# On the choice of pressure for a given mean nearest-neighbour distance of InCu4Bi (P-6m2)

At what pressure does InCu4Bi (P-6m2) attain a mean nearest-neighbour distance of 2.5268 Å, to within 0.0020 Å? Calculations with r2SCAN in VASP are used to answer this. Within this study, a crystal can be evaluated at 0, 4, 8 and 12 GPa only.

Starting at 0 GPa, one obtains 2.5541 Å. So far the value is too high. It is known that pressure usually brings the atoms closer together. The search therefore moves to 4 GPa, and the result is 2.5404 Å. Drawing a straight line through the two most recent points, one expects the target at roughly 8.0 GPa. The run at 8 GPa, the nearest available setting, gives 2.5277 Å. This is within the tolerance around the target, and no further runs are needed. The search required three runs in total.